Calculations with PBEsol, performed with VASP 6.6.1, are used to establish at which share of Se replaced by S the volume per atom of Cd2TeSe (P3m1) comes to 29.249 Å³ within 0.090 Å³. The settings open to calculation are restricted to 0, 25, 50, 75 and 100 %.

A value of 30.225 Å³ results from the first run, at 50 %. This exceeds the target, but one run alone does not reveal how the value responds to the setting. A second run at 75 % gives 29.762 Å³. Although the value moved towards the target, it did not reach it. The setting is therefore taken further, to 100 %, which gives 29.311 Å³. This is within the tolerance, and the search ends.